# Screening crystals of space group P-42_1m that contain oxygen for a given Debye temperature

The aim is to find which of 8 crystals of space group P-42_1m that contain oxygen has a Debye temperature of 484 K, within 5 K. The Debye temperature is calculated with PET-OMat-S in UPET, one candidate at a time. From earlier calculations, the volume per atom is known for every candidate. The values are shown below.

```
candidate	volume per atom (Å³)
TiSnO4	11.67
NbVO4	11.63
HfTaO4	12.37
Ta2VO6	12.10
RuWO4	11.31
TaVO4	11.52
HfVO4	11.49
TaNbO4	12.12
```

Among crystals of space group P-42_1m that contain oxygen, a larger volume per atom has mostly gone with a lower Debye temperature in earlier results, and the search makes use of this.

The search begins with RuWO4, and the calculation gives 512 K.

The result lies above the target, so the search turns to HfVO4, whose volume per atom of 11.49 Å³ is larger. Its calculated value is 559 K.

With HfVO4, the result moves away from the target rather than toward it. The volume per atom is evidently not all that counts, and further candidates are needed. Because the last result is too high, the search moves to a crystal with a larger volume per atom, namely Ta2VO6 (12.10 Å³). The result is 483 K.

After three runs, Ta2VO6 is found to meet the target, with a calculated value of 483 K.